# YAs (rock salt): setting the entropy at 298 K through the choice of share of As replaced by Bi

To find the share of As replaced by Bi at which YAs (rock salt) has an entropy at 298 K of 41.5 J/(K·mol of atoms) (within 0.6 J/(K·mol of atoms)), I ran a series of PET-OMAD-S calculations in UPET. It should be said that the calculations are restricted to 0, 25, 50, 75 and 100 %.

At 50 %, the calculation gives 39.9 J/(K·mol of atoms). The value is below the target. Since one point does not indicate the direction, I tried 75 % next, which gave 42.8 J/(K·mol of atoms). The search ends without a suitable setting. The target of 41.5 J/(K·mol of atoms) lies between the results for 50 % and 75 %, which are neighbouring settings, but neither result falls within the tolerance. The closer of the two is 75 %, with 42.8 J/(K·mol of atoms). A linear interpolation between the two results reaches the target at roughly 64 %.